Problem: for Si4C (I-4m2), which share of Si replaced by Sb brings the lattice parameter a to 3.509 Å within 0.004 Å? Each trial is an LDA calculation in CP2K. The search is restricted to 0, 2.5, 6.25 and 12.5 %, since no other settings can be run.

At 0 %, the first run gives 3.477 Å.

Result of the first run: too low, at the end of the range. Hence the search continues on the one remaining side, with 6.25 %, which gives 3.509 Å.

This matches 3.509 Å within the tolerance, which ends the search.